### Search over pressure for a given longitudinal speed of sound of Re (hcp)

For Re (hcp), the longitudinal speed of sound depends on the pressure. Runs with PBEsol in Quantum ESPRESSO find the pressure that gives 5.515 km/s, within 0.008 km/s. Only the settings 0, 2, 4 and 8 GPa can be computed.

Run 1 is at 0 GPa. It gives 5.495 km/s. Run 1 was at an end of the available range. The value was too low. The search continues on the one remaining side. Setting 4 GPa gives 5.575 km/s. The target falls between the runs at 0 GPa and 4 GPa. The run at 2 GPa lies between them. It gives 5.536 km/s. No setting meets the tolerance. The neighbouring settings 0 GPa and 2 GPa give results on either side of 5.515 km/s. Neither is close enough. The closest is 0 GPa, with 5.495 km/s. A straight line between the two results reaches 5.515 km/s at about 1.0 GPa.